Calculations with HSE06@PBE in GPAW 26.7.0 were used to determine the pressure for which MgGeN2 (P3m1) reaches a minimum direct gap of 1.64 eV, within 0.02 eV. Before the calculations, the structures were relaxed with a different method, PBEsol. The available runs are restricted to 0, 2, 4, 6 and 8 GPa, and intermediate settings were not computed.

The first run, at 0 GPa, gives 1.47 eV. With the first run at an extreme setting giving too low a value, there was only one way to go, and 2 GPa was run next, giving 1.56 eV. The last two runs, joined by a straight line, suggest roughly 3.8 GPa, and the nearest setting we could use, 4 GPa, yields 1.63 eV. With this the target of 1.64 eV is met within the tolerance, and the search is complete.